The goal is to find, among 12 crystals of space group R3, one with a volume per atom of 11.49 Å³ ± 0.30 Å³. Each candidate is calculated with PET-OMat-S in UPET 0.3.1.

For all candidates, the mean atomic mass is known in advance:

```
candidate	mean atomic mass (u)
Co3Ni3RuGe	65.82
Fe4Si3Ge	47.53
Fe3SeO6	34.25
Pd4SeS7	60.76
ScAlBi2O6	58.59
Ti2CdSnO6	42.28
Li2Ta3NbAg2O12	52.87
ScAlGa3InN6	40.00
FeRe3Si4	90.85
Al4NiPt3	93.98
AlGa2As3	65.20
Li2TaVO6	34.18
```

Among crystals of space group R3, a higher mean atomic mass has mostly gone with a larger volume per atom in earlier results. The search uses this to pick candidates. The first candidate is ScAlGa3InN6, with a volume per atom of 12.67 Å³. The result is above the target. We move to a lower mean atomic mass and try Li2TaVO6 (34.18 u), which gives 10.29 Å³. A straight line through the last two results puts the target at a mean atomic mass of about 37.11 u. Of the remaining candidates, Fe3SeO6 comes nearest (34.25 u) and gives 11.31 Å³. It is the crystal that was looked for, found after three runs.